The task is to determine the strain along [0001] under uniaxial stress that brings the uniaxial stress of AlGa6As5P2 (R3m) to 2.17 GPa ± 0.30 GPa, by calculations with r2SCAN in VASP. Runs can be performed at -2, -1, +1 and +2 % and at no other settings.

Run one is made at -1 % and gives -1.52 GPa.

It is established that more stretching needs more tensile stress. With the value so far too low, the search continues at +1 %. The result is 1.47 GPa.

The last step went the right way but not far enough. The next run, at +2 %, gives 2.91 GPa.

The search ends without a match. Settings +1 % and +2 % are neighbours, and their results bracket the target of 2.17 GPa. Neither is within the tolerance. The nearest result is 1.47 GPa, from +1 %. Linear interpolation places the target at about +1.5 %.